Which of the crystals that contain antimony had the wanted density of states near the Fermi level

The goal was to find, among 9 crystals that contain antimony, a crystal with a density of states near the Fermi level of 0.302 states/eV per atom, give or take 0.050 states/eV per atom. Candidates were calculated one by one with PBEsol in PySCF. The calculations started from structures that had already been relaxed with PBE. Each candidate's mean atomic mass was already available and is listed below.

| candidate | mean atomic mass (u) |
|---|---|
| SmSbTe (P4/nmm) | 133.24 |
| Al3SbAs2P2 (Fmm2) | 51.81 |
| BaSb2 (C2/m) | 126.95 |
| GaInSbP (P3m1) | 84.32 |
| PrSbTe (P4/nmm) | 130.09 |
| WMoSb2 (P-6m2) | 130.83 |
| B2SbP3 (P3m1) | 39.38 |
| GaInSbAs (P3m1) | 95.31 |
| FeSbAsS (P4/nmm) | 71.15 |

Earlier results for crystals that contain antimony showed that those with a higher mean atomic mass mostly had a higher density of states near the Fermi level, and this guided the choice.

First came WMoSb2, and its density of states near the Fermi level turned out to be 0.522 states/eV per atom. That was too high, so the next candidate had a lower mean atomic mass: BaSb2, with 126.95 u. It gave 0.272 states/eV per atom. The match was close enough to 0.302 states/eV per atom, and the search among the crystals ended with this one.